Calculations with PBEsol+SOC in GPAW 26.7.0 are used to find the biaxial strain in its plane at which the density of states near the Fermi level of YCl (single layer) matches 1.793 states/eV per atom, with a tolerance of 0.020 states/eV per atom. The calculations were performed on crystal structures that had first been relaxed with PBEsol. Runs were possible at -1.2, 0, +1.2 and +2.4 % only, and the discussion below is confined to these settings.

Beginning at 0 %, the first run returns 1.568 states/eV per atom. The value lies below the target. To establish the direction of the dependence, the calculation is repeated at +1.2 %, where the result is 1.685 states/eV per atom.

A straight line through the last two results reaches the target at about +2.3 %. The nearest available setting is +2.4 %, which gives 1.786 states/eV per atom. The result agrees with the target of 1.793 states/eV per atom to within the tolerance, so no further runs are required.